Net spin moment per atom of Ni3C (R-3c) as a function of share of Ni replaced by Fe

Which share of Ni replaced by Fe brings the net spin moment per atom of Ni3C (R-3c) to 1.095 μB? We accept results within 0.040 μB. Each run is done with VASP at the PBEsol level. Runs can be done at 33.3, 66.7, 83.3 and 100 % and nowhere else. Any answer has to come from one of these settings.

At 100 %, the first calculation gives 1.294 μB. Run one sat at the edge of the available settings. The value it gave was too high. So the search can only move one way from here. Next up is 83.3 %, which gives 1.087 μB. That is close enough to 1.095 μB. We stop after two runs.